Among 13 crystals that contain indium, a crystal with a band gap of 1.96 eV, within 0.10 eV, was sought by calculating the band gap of one candidate after another with rSCAN in GPAW 26.7.0. The crystal structures used in these calculations had previously been relaxed with LDA. Each candidate's mean atomic mass, which is known in advance, appears in the following table.

```
candidate          mean atomic mass (u)
GaInN2 (P3m1)                     53.14
InAlN2 (P3m1)                     42.45
ScGaIn2O6 (R3)                    44.03
InP (zinc blende)                 72.90
AlGa2InO6 (R3)                    37.72
In2CdTe4 (I-4)                   121.78
Ga3InO6 (R3)                      42.00
LuInN2 (P3m1)                     79.45
Ga2In4As3P3 (Cm)                  76.37
Ga2InAs3 (Imm2)                   79.84
In2SbP (P-4m2)                    95.59
YInN2 (P3m1)                      57.94
ScInN2 (P3m1)                     46.95
```

In earlier results for crystals that contain indium, the band gap mostly falls as the mean atomic mass rises, and this relation guided which candidate came next.

1. The search begins with Ga2In4As3P3, which gives 0.82 eV.
2. As the value is below the target, ScInN2 is chosen next for its lower mean atomic mass of 46.95 u, and it gives 1.94 eV.

This crystal is therefore the one that was sought, and the search ended there.